Our goal: tune the strain along [110] under uniaxial stress until the phonon-limited hole mobility at 300 K of C (diamond) comes to 10585 cm²/(V s), to within 400 cm²/(V s). Each run is an r2SCAN calculation done in VASP 6.6.1. For the mobility, the bands were fitted to HSE06 in VASP, and the electron–phonon couplings come from a GGA in Quantum ESPRESSO. Keep in mind that runs are possible only at -2.4, -1.6, -0.8 and 0 %, and at no other setting.

The first run is at 0 %, and it gives 2738 cm²/(V s). Starting at the edge of the available settings gave a value below what we want. Nothing lies past that edge, so the search can only continue inward, with -0.8 %. That run gives 3812 cm²/(V s). That step went the right way but not far enough, so we go on to -2.4 %. It gives 10710 cm²/(V s). That is within the tolerance of the target, so the search ends here.